### Maximum zone-centre phonon frequency without LO shift as a selection criterion for crystals of space group P6_3/mmc

The task is to find, among 10 crystals of space group P6_3/mmc, one with a maximum zone-centre phonon frequency without LO shift of 404.75 cm⁻¹ ± 20.00 cm⁻¹. The candidates are calculated one after another with r2SCAN in the unnamed plane-wave code.

The table below gives the volume per atom of every candidate, taken from earlier calculations.

```
candidate  volume per atom (Å³)
YCuO2                      15.3
TaCr2                      13.7
CaCuSb                     23.4
AlCuSe2                    22.0
LiAuGe                     16.6
Ge                         22.8
YAuO2                      16.5
YAgO2                      16.5
Ti2AlC                     13.9
Li3P                       14.6
```

For crystals of space group P6_3/mmc, earlier results suggest that a larger volume per atom usually comes with a lower maximum zone-centre phonon frequency without LO shift, so the choice follows that trend.

The calculation for YAgO2, the first candidate, gives a maximum zone-centre phonon frequency without LO shift of 650.03 cm⁻¹.

The result is above the target. The next candidate should have a larger volume per atom, and AlCuSe2 (volume per atom 22.0 Å³) gives 392.53 cm⁻¹.

With a result this close to 404.75 cm⁻¹, this crystal is the one looked for, and the search is complete.